This section identifies a crystal among 14 crystals of space group Imm2 whose volume per atom equals 11.4 Å³ within 0.7 Å³. Each candidate is calculated in turn with MACE-MPA-0 in MACE.

The candidates and their known mean atomic mass are as follows.

| candidate | mean atomic mass (u) |
|---|---|
| TiAl2Ru2W | 81.3 |
| HfTiWO6 | 56.2 |
| FeNiPt | 103.2 |
| Si3Ge2Sn | 58.0 |
| Ga3SbAs2 | 80.1 |
| Si4Ge4SnC | 53.4 |
| AlGa4AsP4 | 50.5 |
| TiSi2GeO8 | 25.4 |
| Si3Ge3Sn4 | 77.7 |
| Mn2CdSe2S | 68.7 |
| Mg2Zn2CdSe5 | 68.7 |
| Ge9Sn | 77.2 |
| LaTiAl2O6 | 33.7 |
| KLaSb | 99.9 |

The choice follows a trend from earlier results: among crystals of space group Imm2, a higher mean atomic mass mostly comes with a larger volume per atom.

The search begins with Si3Ge3Sn4, which yields 26.8 Å³. To bring the value down, we move to LaTiAl2O6, which has a lower mean atomic mass (33.7 u). Its result is 10.3 Å³. The result lies below the target, which points to AlGa4AsP4 with its higher mean atomic mass of 50.5 u. It yields 21.4 Å³. The results to date and the search rule narrow the mean atomic mass of the wanted crystal to the range from 33.7 u to 50.5 u. No candidate that we have not yet tried falls within it, so the search stops after three runs. The closest value comes from LaTiAl2O6, at 10.3 Å³.